## Following the volume per atom of Ni2SiGe (Pmc2_1) as the biaxial strain in the (001) plane changes, up to the target value

For Ni2SiGe (Pmc2_1), where does the volume per atom hit 13.09 Å³, to within 0.02 Å³, as we vary the biaxial strain in the (001) plane? We find out with SevenNet-l3i5 in SevenNet. Now, runs can be done at -3, -1.5, 0, +1.5 and +3 %, but not at any other setting.

The first run is at +1.5 %, and it comes out at 12.94 Å³.

What we have so far is too low. Physics helps here: stretching a crystal usually gives it more volume. Following that, the next setting is +3 %, and it gives 13.09 Å³.

That is close enough, and with two runs made the search is finished.